At what share of N replaced by S does NbMoN2 (Imm2) reach a distance to the site's neighbours of 2.3835 Å, within 0.0100 Å? Calculations with PBEsol in VASP 6.6.1 can answer that, as follows. Of all the settings one might want, only 0, 6.25, 12.5 and 25 % can actually be computed.

The first calculation is at 0 % and yields 2.1853 Å.

At an end of the range, the first value was too low. There is nothing further out to try, so the search steps inward to 12.5 %, where the value is 2.3814 Å. That falls within the tolerance around the target, which ends the search.